**Which shear strain between [0001] and [11-20] gives Y2O3 (P-3m1) the wanted maximum zone-centre phonon frequency without LO shift**

Question: which shear strain between [0001] and [11-20] brings the maximum zone-centre phonon frequency without LO shift of Y2O3 (P-3m1) to 508.8 cm⁻¹, within 0.7 cm⁻¹? Method: PBEsol in VASP. The choice of setting is limited to 0, +1.8, +3.6 and +5.4 %.

The first run, at 0 %, gives 504.5 cm⁻¹. An extreme setting was tried first. The value it gave was too low. Only one direction is left open. With +1.8 %, the value is 508.4 cm⁻¹. The search ends here, after two runs. The result is within the tolerance.